**Search over pressure for a chosen mean nearest-neighbour distance of Sr2CaF6 (Immm)**

This section looks for the pressure that gives Sr2CaF6 (Immm) a mean nearest-neighbour distance of 2.35 Å, within 0.01 Å. All runs use PBEsol in Quantum ESPRESSO. Calculations are available only at 0, 5, 10 and 15 GPa.

A first calculation at 0 GPa yields 2.40 Å.

A result that is too high calls for a change of setting. The change is chosen because pressure usually brings the atoms closer together. 5 GPa is taken next. It yields 2.35 Å.

The target of 2.35 Å is reached within the tolerance. The search ends after two runs.